## MgZnO2 (R-3m): the biaxial strain in the (0001) plane that gives a wanted volume per atom

Using VASP and PBE, we sought the biaxial strain in the (0001) plane at which the volume per atom of MgZnO2 (R-3m) comes to 10.019 Å³, with a tolerance of 0.030 Å³. The calculations are limited to -2, -1, 0, +1 and +2 %.

First result: 9.895 Å³, at 0 %. The value so far is too low. Since stretching a crystal usually gives it more volume, the next setting is +2 %, which gives 10.178 Å³. A linear estimate from the last two runs puts the target at about +0.9 %, so we run the closest setting, +1 %, and get 10.036 Å³. The result is within tolerance, which ends the search after three runs.